We want to find the biaxial strain in the (100) plane at which PtS (P4_2/mmc) attains a mean nearest-neighbour distance of 2.32 Å, to within 0.01 Å. This is done with a series of calculations using MACE-MPA-0 in MACE 0.3.16. The settings available for the runs are limited to -3, -1.5, 0, +1.5 and +3 %.

At 0 %, the initial run gives a value of 2.34 Å. The result up to this point is too high. It is known that stretching a crystal usually moves its atoms apart, so the setting has to be shifted accordingly, and with -3 % the calculation gives 2.30 Å.

A linear estimate from the last two runs places the target at roughly -1.5 %, so the next run is at the nearest available setting, -1.5 %. It gives 2.32 Å. After three runs, the setting -1.5 % gives 2.32 Å, which satisfies the target of 2.32 Å.